# Choosing the share of In replaced by Al that gives GaIn3N4 (Pm) its target band gap

Problem: at which share of In replaced by Al does the band gap of GaIn3N4 (Pm) reach 2.4 eV, to within 0.3 eV? This is answered by calculations with PBE in VASP 6.6.1. The runs are restricted to 0, 33.3, 66.7 and 100 %, and no other settings are available.

A first calculation at 33.3 % yields 0.6 eV. Since the result falls short of the target and one run gives no direction, we next try 66.7 % and obtain 1.7 eV. Linearly, the target would lie at about 88 %. The closest setting available is 100 %. It gives 3.4 eV. The target of 2.4 eV falls between the results for 66.7 % and 100 %, which are adjacent settings, yet neither result is within the tolerance. We therefore report the closest, 66.7 %, at 1.7 eV. Linear interpolation between the two places the target at roughly 80 %.